For AlBN2 (P-6m2), the band gap is to reach 4.6 eV, within 0.1 eV. The pressure needed for this is found with GLLB-SC calculations in GPAW. All structures had first been relaxed with PBE+D3(BJ). The calculations cover only the settings 0, 2, 4 and 8 GPa.

At 0 GPa, the first run gives 5.1 eV. Too high a result at the end of the range leaves only one direction open. The first run gave such a result. The next run therefore uses 4 GPa. It yields 4.7 eV. That is within the tolerance, so no further run is needed.